Goal: a minimum direct gap of 0.980 eV for ZnCdO2 (P3m1), within 0.020 eV, by choice of thickness of a film with (11-20) faces. The runs are done with r2SCAN in VASP 6.6.1. Only the settings 5.1, 6.8, 8.4 and 10.1 Å are available for runs.

The search begins at 5.1 Å, with a result of 1.397 eV.

The first result, taken at an end of the range, was too high. This leaves only one direction open. Running with 8.4 Å gives 1.061 eV.

The step helped but was too small. At 10.1 Å the result is 0.973 eV.

The target is reached at 10.1 Å, with 0.973 eV. This took three runs.

The table below lists all runs described above, in the order in which they were made.

```
thickness (Å)  minimum direct gap (eV)
5.1                              1.397
8.4                              1.061
10.1                             0.973
```